Screening films with (111) faces that contain chlorine for a target electron affinity

Aim: among 8 films with (111) faces that contain chlorine, find one with an electron affinity of 3.7 eV, within 0.1 eV. Candidates are calculated one by one with r2SCAN in VASP 6.6.1. Known mean nearest-neighbour distance per candidate, taken from previous calculations:

| candidate | crystal structure | film | mean nearest-neighbour distance (Å) |
|---|---|---|---|
| Si3Cl(111) | – | 9 Å, H-capped, Cl at the surface | 2.21 |
| CaCl2(111) | fluorite | 3.8 Å | 2.94 |
| Cs2SnCl6(111) | Fm-3m | 11.9 Å | 2.72 |
| BaCl2(111) | fluorite | 8.4 Å | 3.15 |
| Rb2PdCl6(111) | Fm-3m | 22.8 Å | 2.59 |
| Rb2SnCl6(111) | Fm-3m | 17.5 Å | 2.69 |
| Rb2TeCl6(111) | Fm-3m | 18.3 Å | 2.77 |
| Cs2TeCl6(111) | Fm-3m | 18.1 Å | 2.81 |

Among films with (111) faces that contain chlorine, those with a larger mean nearest-neighbour distance have mostly had a smaller electron affinity in earlier results. The choice follows this trend.

For CaCl2(111), calculated first, the result is 2.0 eV. Since the value is below the target, Rb2PdCl6(111) follows, with its smaller mean nearest-neighbour distance of 2.59 Å. It gives 5.5 eV. Linear estimate from the last two results: mean nearest-neighbour distance about 2.77 Å. Closest remaining candidate Rb2TeCl6(111) (2.77 Å) gives 3.4 eV. Straight-line estimate: mean nearest-neighbour distance 2.74 Å. Next: Cs2SnCl6(111), at 2.72 Å. Result 3.7 eV. That matches the target within tolerance. The search ends with this crystal.